From 8 crystals of space group P2 that contain silicon, a crystal with a mean nearest-neighbour distance of 2.57 Å, within 0.03 Å, is to be found. Candidates are calculated singly with r2SCAN in the unnamed code.

Known values of the mean atomic mass for all candidates are as follows.

| candidate | mean atomic mass (u) |
|---|---|
| HfSiO4 | 45 |
| TaVSi4 | 57 |
| TiVWSi6 | 50 |
| ZrSiO4 | 31 |
| ZrTaNbSi6 | 59 |
| SiGeO4 | 27 |
| HfTiWSi6 | 64 |
| TiSiO4 | 23 |

For crystals of space group P2 that contain silicon, earlier calculations indicate that the mean nearest-neighbour distance is mostly larger where the mean atomic mass is higher. Candidates are selected with this in mind. A mean nearest-neighbour distance of 1.71 Å is obtained for ZrSiO4, the first candidate. This is too low, so a crystal with a higher mean atomic mass is taken next: ZrTaNbSi6, with 59 u. It gives 2.59 Å. With two runs made in total, this crystal is identified as the one sought.